### Finding the biaxial strain in the (111) plane that gives NaMnH3 (cubic perovskite) the wanted band gap

I wanted to find the biaxial strain in the (111) plane at which NaMnH3 (cubic perovskite) had a band gap of 0.399 eV, to within 0.007 eV, and ran PBE calculations in SIESTA 5.4.2 to find it. Before these runs, the structures had already been relaxed with PBEsol. I was limited to runs at -1.5, -0.75, 0, +0.75 and +1.5 %, so no intermediate settings were tried.

At 0 %, the first result was 0.499 eV. The value was above the target, but a single run gave no direction, so I tried +1.5 % as well. That gave 0.537 eV.

The result moved the wrong way, so the next setting was -1.5 %, on the opposite side. It gave 0.397 eV. That met the target: at -1.5 % the value was 0.397 eV, against 0.399 eV, after three runs in total. An interpolation between the calculated points gave about -1.471 % for exactly 0.399 eV.